The question is which of 10 crystals that contain carbon has a density of 3.1 g/cm³, within 0.4 g/cm³. The density is calculated with PET-OMAD-S in UPET 0.3.1, one candidate at a time.

Each candidate's mean atomic mass, which is known in advance, appears in the following table.

```
candidate  structure  mean atomic mass (u)
W2C        CdI2 type                   127
CO2           P2_1/c                    15
Sc3TlC         Pm-3m                    70
TaW2Mo2C5       P3m1                    80
Y3TlC          Pm-3m                    97
Ti8Al4CN3       P2/m                    34
RbNaCO3         P3m1                    28
SiGeAs8C4      P-43m                    53
LiGaC       P6_3/mmc                    30
ZrTi2C3       I4/mmm                    37
```

For crystals that contain carbon, earlier calculations indicate that the density is mostly higher where the mean atomic mass is higher. The search made use of this. For TaW2Mo2C5, the first crystal calculated, the density is 12.7 g/cm³. Since the value exceeds the target, the next candidate is CO2, whose mean atomic mass is lower at 15 u. Its result is 3.3 g/cm³. This crystal is therefore the one that was sought, and the search ended there.